### Adjusting share of Sr replaced by Ca to bring SrO (rock salt) to a target Young's modulus

I want the share of Sr replaced by Ca at which SrO (rock salt) has a Young's modulus of 148 GPa, to within 2 GPa. The runs are PBEsol calculations in Quantum ESPRESSO. I can only run the calculations at 0, 25, 50, 75 and 100 %.

First run at 75 %: 179 GPa. Too high, and the direction is unknown after one run. Second run at 100 %: 195 GPa. Taking the last two points as a straight line puts the target at roughly 27 %, so I go to 25 %, the nearest setting. It gives 156 GPa. Drawing a straight line through the last two results, I expect the target near 10 %. I run the closest setting, 0 %, and get 148 GPa. That is inside the tolerance, and I need no further runs.